### Adjusting strain along [010] under uniaxial stress to reach a target volume per atom in NbVO5 (Pmn2_1)

Target for this search: a volume per atom of 13.07 Å³ for NbVO5 (Pmn2_1), within 0.01 Å³, set by choosing the strain along [010] under uniaxial stress. The runs are done with r2SCAN in VASP. For now, the runs are limited to the settings -3, -2, -1 and 0 %.

A first run at -1 % comes out at 12.99 Å³.
Our value at this stage is too low, and stretching a crystal usually gives it more volume. The next setting is therefore 0 %, with a result of 13.07 Å³.
With this result inside the tolerance, no further runs are needed.